Finding the right biaxial strain in the (0001) plane for a chosen volume per atom in MgZnO2 (R-3m)

We look for the biaxial strain in the (0001) plane that gives MgZnO2 (R-3m) a volume per atom of 8.913 Å³, within 0.030 Å³. Each run is an r2SCAN calculation in VASP. Runs were possible at a fixed set of settings only. These were -4.5, -3, -1.5 and 0 %.

A first calculation at 0 % gives 9.504 Å³. The current value is too high. Here the physics helps, since stretching a crystal usually gives it more volume. The next setting is therefore -3 %. It gives 9.102 Å³. Draw a straight line through the last two points. It reaches the target near -4.4 %. At -4.5 %, the nearest option, the result is 8.902 Å³. That meets the target of 8.913 Å³, so the search is over.